GaInP2 (P3m1): vary shear strain between [11-20] and [1-100] until the band gap is 1.24 eV (tolerance 0.01 eV). Calculated with HSE06@PBE using GPAW. Before the runs, all structures had been relaxed with PBEsol. Runs are available only at 0, +1.5, +3 and +4.5 %.

Start at 0 %. Result: 1.40 eV. Result of the first run is above the target. That run already sat at the limit of the range, so the search can only move one way. +1.5 % gives 1.35 eV.

A line through the last two results gives about +4.8 %. Nearest setting is +4.5 %, result 1.24 eV. Result 1.24 eV at +4.5 %, within tolerance. Search ends.